Which of 8 films with (001) faces has an electron affinity of 4.050 eV, within 0.080 eV? The electron affinity is calculated with PBEsol in CP2K for one candidate at a time.

Earlier calculations give the band gap of each candidate, as listed below.

| candidate | crystal structure | film | band gap (eV) |
|---|---|---|---|
| ZrNF(001) | P2_1/c | 10.6 Å | 1.779 |
| Ba2PbO4(001) | I4/mmm | 19.9 Å | 1.369 |
| ZrGeO4(001) | I4_1/a | 7.9 Å | 3.687 |
| TaAlO4(001) | C2/m | 12.3 Å | 3.904 |
| Zr2Hf3O10(001) | – | 8 Å, Zr at the surface | 3.057 |
| Cu4Au2S3(001) | – | 8 Å, Au at the surface | 0.744 |
| GeTe(001) | P4/nmm | 13.3 Å | 0.344 |
| TiO2(001) | I4_1/amd | 14.3 Å | 1.349 |

Earlier results for films with (001) faces show that those with a larger band gap mostly have a smaller electron affinity. This relation guides the choice among the candidates. The search starts with Zr2Hf3O10(001), which gives 2.032 eV. To raise the value, a crystal with a smaller band gap is needed. Cu4Au2S3(001), with 0.744 eV, gives 4.080 eV. It is thus the crystal that was looked for.